This search covers 11 crystals of space group R3m. The goal is an effective hole mass of 0.994 mₑ, within 0.040 mₑ. Candidates are calculated one at a time with r2SCAN in VASP. The atomic positions and cells had already been relaxed with rev-vdW-DF2.

The band gap of each candidate was calculated earlier. The next table gives these values.

```
candidate   band gap (eV)
SnBiSbTe4            0.42
GaInAsCl             1.14
GeBi2Te3Se           0.43
GeSb2Te3S            0.40
InPO3                1.37
GeBi2Te4             0.39
ScGeBiTe4            0.84
NaPO3                3.36
CdSnS2               0.94
GeSnBi2Te5           0.35
ZnSnS2               1.14
```

We know something about crystals of space group R3m from earlier results. Their band gap and effective hole mass mostly rise together. So a candidate with a larger band gap likely has a larger effective hole mass.

First comes CdSnS2. The calculated effective hole mass is 0.814 mₑ.

We are below the target. Next is GaInAsCl, with a larger band gap of 1.14 eV. Its result is 0.294 mₑ.

Against the rule of thumb, GaInAsCl moved the result away from the target. So the band gap does not explain everything. The search continues. We are below the target. Next is InPO3, with a larger band gap of 1.37 eV. Its result is 1.012 mₑ.

The tolerance is met. We have found the crystal we were looking for.